The task is to find, among 12 crystals that contain magnesium, a crystal with an effective electron mass of 0.198 mₑ give or take 0.030 mₑ. We work through the candidates one by one, using PBE in CP2K 2026.2. Here are the values of minimum direct gap for the candidates, known from earlier calculations.

```json
[
  {"candidate": "MgCN2", "structure": "R-3m", "minimum direct gap (eV)": 4.574},
  {"candidate": "Mg4SiGeO8", "structure": "C2/m", "minimum direct gap (eV)": 3.088},
  {"candidate": "Mg5Te3Se2", "structure": "R3m", "minimum direct gap (eV)": 1.713},
  {"candidate": "MgZnF4", "structure": "P-42_1m", "minimum direct gap (eV)": 4.978},
  {"candidate": "SrMgS2", "structure": "R-3m", "minimum direct gap (eV)": 2.933},
  {"candidate": "MgSnO3", "structure": "R-3", "minimum direct gap (eV)": 2.419},
  {"candidate": "KLaMgMoO6", "structure": "F-43m", "minimum direct gap (eV)": 1.990},
  {"candidate": "MgZnSe2", "structure": "Cm", "minimum direct gap (eV)": 1.575},
  {"candidate": "MgZn2CdSe4", "structure": "Pm", "minimum direct gap (eV)": 1.076},
  {"candidate": "MgCd2Se2S", "structure": "P-3m1", "minimum direct gap (eV)": 0.882},
  {"candidate": "Mg2Zn5CdSe8", "structure": "R3m", "minimum direct gap (eV)": 0.926},
  {"candidate": "Na2MgSi2O6", "structure": "R-3", "minimum direct gap (eV)": 3.647}
]
```

Earlier results show that, for crystals that contain magnesium, the effective electron mass is mostly larger where the minimum direct gap is larger. This is the rule we use to pick candidates. First up is MgZnSe2. Its effective electron mass is 0.131 mₑ. The value lies below the target, so we turn to KLaMgMoO6, whose minimum direct gap of 1.990 eV is larger. It comes out at 1.107 mₑ. Joining the last two results with a straight line points to a minimum direct gap of about 1.603 eV. Among the remaining crystals, Mg5Te3Se2 is closest with 1.713 eV. It yields 0.189 mₑ. That makes this crystal the one we wanted, and the search is done.